Here we search for the pressure that brings the volume per atom of BaZr2PbO6 (Amm2) to 13.81 Å³ within 0.05 Å³, using PBEsol in Quantum ESPRESSO. Our choice is restricted to 0, 3, 6, 9 and 12 GPa, because these are the only settings at which a run can be done.

The starting run at 0 GPa comes out at 14.57 Å³.

At this point the value is too high. Recall that pressure lowers the volume per atom. Following this, we move to 6 GPa, which gives 14.03 Å³.

From the last two runs, a straight line suggests 8.4 GPa. We take the nearest available setting, 9 GPa, and obtain 13.80 Å³.

This is close enough to 13.81 Å³, so the search is complete after three runs.